# Biaxial strain in the (10-10) plane and the minimum direct gap of Li4NCl (R-3m)

For Li4NCl (R-3m), which biaxial strain in the (10-10) plane gives a minimum direct gap of 1.655 eV within 0.010 eV? Calculations with WC in GPAW 26.7.0 decide. The admissible settings are -1.5, 0, +1.5 and +3 %, and no others.

First run, at 0 %: 1.742 eV. The value is too high. One run does not give the direction, so a second run follows at −1.5 %: 1.802 eV. A straight line through the last two runs reaches the target at about +2.2 %. The nearest available setting is +1.5 %, which gives 1.653 eV. This is close enough to the target, and the search ends here after three runs.